### Finding the pressure at which LiNbO3 (R-3c) reaches a target mean nearest-neighbour distance

The question here is the pressure at which the mean nearest-neighbour distance of LiNbO3 (R-3c) comes to 1.9499 Å, within 0.0050 Å. It is answered by calculations with PET-MAD-S 1.6+D3(BJ) in UPET. Calculations can be done at 0, 5, 10 and 20 GPa and at no other setting.

At 10 GPa, the first run gives 1.8835 Å. It is known that pressure usually brings the atoms closer together. With the current value too low, the search continues at 0 GPa, which yields 1.9483 Å. This agrees with 1.9499 Å to within the tolerance, and the search is complete.